In this example, the question is at which biaxial strain in the (0001) plane the strain normal to the plane of ScAl2GaN4 (P3m1) reaches −1.06 %, within 0.10 %. To answer it, we run calculations with PET-MAD-S 1.6 in UPET 0.3.1. For this question, the allowed settings are -1.5, -0.75, +0.75 and +1.5 %. A run at any other setting is not possible.

To begin, a run at −0.75 % yields 0.48 %. So far the value is too high. Since a crystal that is stretched in a plane usually gets thinner across it, the next setting should lie on the side this points to, so we try +0.75 %. It gives −0.50 %. Next, we draw a straight line through the last two points. It meets the target near +1.61 %, so we run at +1.5 %, the closest setting, and get −1.03 %. Here the result matches the target of −1.06 % within the tolerance, and the search ends.